Finding the biaxial strain in its plane for a target band gap in InSe (single layer)

For InSe (single layer), the biaxial strain in its plane is varied until the band gap reaches 2.143 eV, within 0.030 eV. Each value comes from HSE06@PBE in GPAW. All calculations start from structures relaxed with PBE. Settings available for runs: -1.5, -0.75, 0, +0.75 and +1.5 %. Intermediate values are not covered.

The first run, at 0 %, gives 2.014 eV. The value is too low. With a single point the direction is unclear, so we try −0.75 %, which gives 2.156 eV. This matches the target of 2.143 eV within tolerance. The search stops after two runs. Exactly 2.143 eV would need about −0.681 %, interpolated from the runs.